The goal is a volume per atom of 18.27 Å³, with a tolerance of 0.10 Å³. We go through 9 crystals of the CsCl type that contain tungsten one at a time and calculate the volume per atom with PET-OMat-S in UPET. We already know the mean atomic mass of each candidate. The values follow.

| candidate | mean atomic mass (u) |
|---|---|
| CuW | 124 |
| MnW | 119 |
| AuW | 190 |
| NbW | 138 |
| InW | 149 |
| TiW | 116 |
| WMo | 140 |
| NiW | 121 |
| AgW | 146 |

Earlier results for crystals of the CsCl type that contain tungsten show that those with a higher mean atomic mass mostly have a larger volume per atom. This guides the choice of the next candidate.

For the first candidate, NbW, the calculation yields a volume per atom of 17.12 Å³. To bring the result up toward the target, we choose a higher mean atomic mass: InW with 149 u, giving 18.34 Å³. The search therefore ends with this crystal as the one sought.